The aim is to find the share of Bi replaced by As at which BaMg2Bi2 (P-3m1) has a lattice parameter c of 7.6659 Å, within 0.0300 Å. The runs were made with PBEsol in VASP. The choice is limited to 0, 25, 50, 75 and 100 %, since these are the only settings at which runs can be made.

A first run is made at 0 %. It gives 8.1638 Å. The search began at the edge of the available settings, where the result came out too high. This leaves one direction open, and the run with 25 % gives 8.0438 Å. The result approached the target but fell short, so the search continues at 50 %, which gives 7.9053 Å. Following a straight line through the last two runs, the target lies near 93 %. The next run uses 100 %, the nearest setting, and gives 7.6541 Å. The result lies within the tolerance, and the search stops here.